For Pb2SeS (R-3m), the biaxial strain in the (11-20) plane is varied until the calculated band gap equals 0.28 eV within 0.01 eV. All runs use PBEsol in GPAW 26.7.0. All structures had first been relaxed using PBE, and these calculations start from the relaxed geometries. Calculations are available only at the settings 0, +1, +2 and +3 %.

At +3 %, the first calculation yields 0.20 eV.

The result of the first run, made at an end of the range, is too low. Only settings on one side are left, and +1 % comes next, giving 0.28 eV.

That result is within the tolerance, and the search is complete after two runs.